# Determination of the biaxial strain in the (0001) plane at which LuRu3B2 (P6/mmm) attains a specified volume per atom

This entry determines, by calculations with PET-OMat-S in UPET 0.3.1, the biaxial strain in the (0001) plane that brings the volume per atom of LuRu3B2 (P6/mmm) to 13.292 Å³ within 0.050 Å³. Only the settings -3, -1.5, 0, +1.5 and +3 % may be used for the runs.

At -1.5 %, the starting point, the result is 12.773 Å³. Given that stretching a crystal usually gives it more volume, a value that is too low points towards 0 %. The run at that setting gives 13.012 Å³. A linear estimate from the last two results places the target near +1.8 %. The closest setting that can be used is +1.5 %, which yields 13.274 Å³. The search concludes at +1.5 %, where the value of 13.274 Å³ satisfies the target of 13.292 Å³, after three runs.